Crystals that contain gallium: identification of a crystal with a specified transverse speed of sound

The search covers 9 crystals that contain gallium, with the aim of finding a transverse speed of sound of 2.1 km/s (tolerance 0.1 km/s). Candidates were calculated one after another with PET-MAD-S 1.6 in UPET. The volume per atom of each candidate, taken from earlier calculations, is listed below.

```
candidate,structure,volume per atom (Å³)
ZnGa4CdSe8,C2,25.2
GaIn3As2N2,Pmm2,20.0
Al2GaIn2N5,R3m,12.6
AlGa2Au3Te6,Cm,30.8
AlGaIn3P5,Cm,23.4
Al2Ga2InP5,Imm2,21.4
Y3GaCdS7,P6_3,21.4
Ga5SbAs2P2,Imm2,22.8
Ga5AsPN3,Cm,14.8
```

Within crystals that contain gallium, earlier results link a larger volume per atom to a lower transverse speed of sound in most cases. The candidates were chosen on this basis. The first candidate is Ga5AsPN3, with a transverse speed of sound of 3.5 km/s. This is above the target, so a crystal with a larger volume per atom was chosen next: ZnGa4CdSe8, whose volume per atom is 25.2 Å³. It gives 2.1 km/s. With this result within the tolerance, the search is complete. It required two runs.